Finding the biaxial strain in the (001) plane that gives Sn (I4_1/amd) a set density

The task: find the biaxial strain in the (001) plane that gives Sn (I4_1/amd) a density of 7.43 g/cm³, within 0.02 g/cm³. We calculate with PBEsol in VASP. Our data set gives results at -2, -1, 0, +1 and +2 % only.

We begin with +2 %. This gives 7.14 g/cm³.

Physics points the way here: stretching a crystal usually lowers its density. With the value too low, we pick 0 %. The result is 7.34 g/cm³.

The linear estimate from the last two runs is about -0.9 %. The nearest setting we can use is -1 %. The result is 7.44 g/cm³.

This lies within the tolerance of the target, so the search ends.

The table lists every run above in the order it was made.

| strain (%) | density (g/cm³) |
|---|---|
| 2 | 7.14 |
| 0 | 7.34 |
| -1 | 7.44 |